To find the pressure that gives HfAu2 (I4/mmm) a volume per atom of 17.121 Å³ within 0.040 Å³, I ran a series of PBEsol calculations with VASP 6.6.1. I could run the calculations only at the following settings: 0, 2, 4 and 8 GPa.

My first calculation was made at 0 GPa and gave 17.864 Å³. It is known that pressure lowers the volume per atom. Because the current value was too high, this pointed to 4 GPa as the next setting, and the run there gave 17.484 Å³. A linear estimate from the last two results puts the target near 7.8 GPa. I used the closest available setting, 8 GPa, which gave 17.148 Å³. This is within the tolerance, so the search ended there after three runs.